Lattice parameter a of Sr2RhO4 (I4/mmm) as a function of pressure

This entry determines the pressure at which Sr2RhO4 (I4/mmm) attains a lattice parameter a of 3.794 Å, within a tolerance of 0.005 Å. The calculations use PBEsol and were run in VASP. It should be understood that results can be obtained solely at 0, 5, 10 and 15 GPa.

The initial run is made at 0 GPa. It gives 3.871 Å.

At this stage the result is too high. It is known that pressure usually shortens the lattice parameters, and the search therefore moves to 10 GPa, where the value is 3.796 Å.

The result is thus close enough to the target, and the search is complete after two runs.